I want to find the biaxial strain in the (001) plane at which VCoNiSi6 (I4mm) has a mean nearest-neighbour distance of 2.338 Å, within 0.001 Å. For this I use MACE-MPA-0 in MACE 0.3.16. The runs I have available cover 0, +1, +2 and +3 % and nothing in between.

I begin at +3 %, which gives 2.350 Å. The current result is too high. I use the fact that stretching a crystal usually moves its atoms apart, so +2 % is the natural next step. It gives 2.344 Å. A linear estimate based on the last two runs points to about +1.0 %. At +1 %, the nearest available setting, the result is 2.339 Å. That meets the target 2.338 Å within the tolerance, and I stop.